### Going through crystals with the zinc-blende structure to hit a chosen band gap

Out of 8 crystals with the zinc-blende structure, which one has a band gap of 3.04 eV, within 0.10 eV? We calculate band gap one candidate at a time with PBE+D4 in VASP.

From earlier calculations we already know the volume per atom for every candidate. The table lists them.

```
candidate  volume per atom (Å³)
MgO                       12.02
BN                         5.86
GaN                       11.40
GdO                       19.23
InSb                      35.01
InAs                      28.53
BeSe                      16.86
GaAs                      22.73
```

Looking at earlier results for crystals with the zinc-blende structure, we see that a larger volume per atom usually comes with a smaller band gap. That tells us where to look.

1. We start with BN, and its band gap comes out at 4.47 eV.
2. The value being too high, the search turns to MgO, which has a larger volume per atom (12.02 Å³). Its calculated value is 3.58 eV.
3. A linear estimate from the last two runs points to a volume per atom of around 15.76 Å³. So next is BeSe, at 16.86 Å³, and the result is 2.59 eV.

If you put the results so far next to the rule that guided the search, the window for volume per atom is 12.02 Å³ to 16.86 Å³. That's where the crystal we're after should be. The trouble is that none of the remaining candidates lands there. Our nearest result is for BeSe: 2.59 eV.